# YSc2In3N6 (P3m1): finding the biaxial strain in the (0001) plane that gives the wanted volume per atom

I wanted the biaxial strain in the (0001) plane at which YSc2In3N6 (P3m1) has a volume per atom of 12.640 Å³, to within 0.030 Å³. To find it, I ran PET-MAD-S 1.6 in UPET. Runs are possible at -1, 0, +1 and +2 % and at no other settings.

I started at 0 %, which gives 12.436 Å³.

The result so far is too low. Since stretching a crystal usually gives it more volume, I moved to +1 %, which gives 12.627 Å³.

The target of 12.640 Å³ is met within the tolerance, and the search stops.